**Selection from crystals of space group Imm2 that contain phosphorus on the basis of minimum direct gap**

A crystal with a minimum direct gap of 1.1 eV, within 0.1 eV, was searched for among 8 crystals of space group Imm2 that contain phosphorus. To this end, the minimum direct gap was computed with VASP, using r2SCAN+D3(BJ), for one candidate at a time.

For each candidate, the mean atomic mass is already known and is given in the table below.

| candidate | mean atomic mass (u) |
|---|---|
| Al3Sb2P | 59 |
| In3SbAsP | 95 |
| In3Sb2P | 103 |
| In3As2P | 88 |
| AlB3P4 | 23 |
| Ga3Sb2P | 81 |
| Ga3SbAsP | 73 |
| Ga3As2P | 65 |

The choice of the next candidate was based on earlier results for crystals of space group Imm2 that contain phosphorus, according to which a higher mean atomic mass is mostly accompanied by a smaller minimum direct gap.

1. The search was started with Ga3Sb2P, giving 0.6 eV.
2. Since the value fell short of the target, Al3Sb2P, with a lower mean atomic mass of 59 u, was calculated next, yielding 1.1 eV.

With this value, the crystal sought was found, and no further candidates were examined.